Which strain along [001] under uniaxial stress gives YRh (CsCl type) a Fermi velocity of 5.28 ×10⁵ m/s, within 0.02 ×10⁵ m/s? We find out by calculation with r2SCAN in GPAW 26.7.0. The atomic positions and cells had already been relaxed with PBEsol. Only the settings -2.25, -1.5, -0.75 and 0 % are open to us.

At −1.5 %, the first run yields 5.51 ×10⁵ m/s. This value is too high. One run does not show which way to go. So a second run is made at −2.25 %, and it gives 5.71 ×10⁵ m/s. By a linear estimate, the target lies at about −0.64 %. The nearest setting available is −0.75 %, which yields 5.34 ×10⁵ m/s. Right direction, not yet far enough. The run at 0 % yields 5.28 ×10⁵ m/s. This meets the target within the tolerance. The search took four runs.